# On the biaxial strain in the (001) plane required for a target volume per atom in NaAlSi (P4/nmm)

This section determines the biaxial strain in the (001) plane at which the volume per atom of NaAlSi (P4/nmm) reaches 20.158 Å³, within 0.060 Å³. The answer is obtained from PBEsol+D3(BJ) calculations in GPAW. The available runs are restricted to the settings -2, -1, 0, +1 and +2 %.

The initial run is made at 0 % and gives 19.573 Å³. As the current value is too low and stretching a crystal usually gives it more volume, the search moves to +1 %. The result there is 19.852 Å³. A straight line through the last two runs reaches the target at about +2.1 %. The nearest available setting is +2 %, which gives 20.130 Å³. With this result the target of 20.158 Å³ is met within the tolerance, and the search ends.